At what share of Si replaced by C does the lattice parameter c of Si2Ge3 (Cm) come to 5.18 Å, within 0.03 Å? To answer this, we ran calculations with LDA in GPAW 26.7.0 at a sequence of settings. The calculations could only be carried out at 0, 25, 50, 75 and 100 %, so the answer has to be read from these settings.

The first run, at 100 %, gave 4.93 Å. Since the first result was too low and had come from a setting at the edge of the range, every remaining candidate lay on a single side of it. The search moved to 50 %, and this run gave 5.17 Å. This lies within the tolerance, so the search ended here after two runs.